Screening the minimum direct gap of crystals of space group C2

The question is which of 8 crystals of space group C2 has a minimum direct gap of 0.73 eV, within 0.10 eV. The minimum direct gap is calculated with PBE in VASP, one candidate at a time.

The table below lists the volume per atom of every candidate, taken from earlier calculations.

| candidate | volume per atom (Å³) |
|---|---|
| Al2Au2TeSe3 | 26.443 |
| K4Na4SiGe3As8 | 28.927 |
| Al2Cu2TeSe3 | 23.661 |
| Na6TaNbO16 | 13.069 |
| Zr2HfO6 | 25.370 |
| InB3O6 | 12.467 |
| Li4SiCO6 | 10.630 |
| Al2Ag2TeSe3 | 26.740 |

Earlier results for crystals of space group C2 show that those with a larger volume per atom mostly have a smaller minimum direct gap, and this guides the choice of candidates.

The first candidate is Al2Au2TeSe3, with a minimum direct gap of 0.92 eV.

The value is too high, which points to a larger volume per atom. The next candidate, Al2Ag2TeSe3 at 26.740 Å³, gives 1.04 eV.

Against the rule of thumb, the value for Al2Ag2TeSe3 is further from the target than before. The volume per atom is therefore not all that counts, and further candidates follow. With the result above the target, the search moves to a larger volume per atom and takes K4Na4SiGe3As8 (28.927 Å³), which gives 0.78 eV.

The search therefore ends here, with this crystal as the one sought.